## Screening crystals of three elements for a set value of minimum direct gap

We look for a crystal among 13 crystals of three elements with a minimum direct gap of 1.35 eV, to within 0.10 eV. Each run covers one candidate, with LDA in Quantum ESPRESSO. The crystal structures were relaxed beforehand with PBE+D3(BJ).

For guidance, the table gives the mean atomic mass of every candidate, already known.

\begin{tabular}{lr}
\hline
candidate & mean atomic mass (u) \\
\hline
CaMgCl4 (P2/m) & 34.4 \\
Hf3Se5S (P3m1) & 106.9 \\
MoTeSe (Pmma) & 100.8 \\
WMoS4 (P-6m2) & 68.0 \\
TaVSe5 (Pm) & 89.5 \\
ZrZnI6 (R3) & 114.8 \\
Au2WS4 (P-42m) & 100.9 \\
GeSiC2 (R3m) & 31.2 \\
MoSeS (P6\_3mc) & 69.0 \\
ZrHfS4 (P-3m1) & 66.3 \\
InB5N6 (P-62m) & 21.1 \\
MgI2O6 (P3) & 41.6 \\
W2SeS3 (P-3m1) & 90.5 \\
\hline
\end{tabular}

For crystals of three elements, earlier results link a higher mean atomic mass mostly to a smaller minimum direct gap. The next candidate is chosen accordingly.

We start with MoTeSe. Its minimum direct gap comes out as 0.76 eV. Since the value is too low, we pick TaVSe5, whose mean atomic mass is lower at 89.5 u. The result is 0.42 eV. The result for TaVSe5 moved away from the target, against the rule of thumb, so mean atomic mass is not all that counts. The search continues. Since the value is too low, we pick ZrHfS4, whose mean atomic mass is lower at 66.3 u. The result is 1.34 eV. This crystal is therefore the one looked for. Search complete after three runs.